Target: electron affinity of 2.098 eV ± 0.100 eV among 10 films with (001) faces that contain bromine. Candidates are calculated one by one with PBEsol in GPAW. From earlier calculations, the mean nearest-neighbour distance of each candidate is known:

```
candidate         crystal structure                     film  mean nearest-neighbour distance (Å)
RbK2Br3(001)                      –   10 Å, K at the surface                                 3.32
Ba2BrCl3(001)                     –   9 Å, Br at the surface                                 3.04
Rb2CuBr2Cl2(001)               Cmce                   10.7 Å                                 2.60
KBrO4(001)                   I4_1/a                    6.5 Å                                 1.84
NaAsBrF5(001)                     –   8 Å, Br at the surface                                 1.91
RbAg2Br3(001)                     –  10 Å, Ag at the surface                                 2.92
LiBr(001)                 rock salt                   16.5 Å                                 2.66
CaBr2(001)                     Pnnm                    8.6 Å                                 2.78
NbSeBr(001)                   F-43m                   10.3 Å                                 2.57
NaBr(001)                 rock salt                    8.9 Å                                 2.93
```

In earlier results for films with (001) faces that contain bromine, mean nearest-neighbour distance and electron affinity mostly move in opposite directions: a larger mean nearest-neighbour distance goes with a smaller electron affinity. The next candidate is chosen on that basis.

Rb2CuBr2Cl2(001) is calculated first and gives 5.545 eV. The result is too high. Moving to a larger mean nearest-neighbour distance, RbK2Br3(001) at 3.32 Å gives 1.819 eV. Too low, so a crystal with a smaller mean nearest-neighbour distance is next: Ba2BrCl3(001) (mean nearest-neighbour distance 3.04 Å). It gives 1.792 eV. The rule of thumb fails for Ba2BrCl3(001): its result moved away from the target. So mean nearest-neighbour distance is not the only factor. The search goes on. To bring the value up, NaBr(001) is chosen for its smaller mean nearest-neighbour distance (2.93 Å). Result: 2.114 eV. This crystal matches the target within the tolerance, which ends the search after four runs.